Which biaxial strain in the (001) plane brings the mean nearest-neighbour distance of NiCuRu2 (Pmmm) to 2.561 Å, give or take 0.002 Å? Runs with PET-OMat-S in UPET 0.3.1 settle it. The available runs cover -1.5, 0, +1.5 and +3 % and nothing in between.

The first run, at +1.5 %, gives 2.514 Å.

To see which way the value moves after a first result that is too low, we add a run at 0 % and obtain 2.556 Å.

The direction was right, but the step was too short. A run at −1.5 %, further along, yields 2.560 Å.

This result falls inside the tolerance, and the search stops here.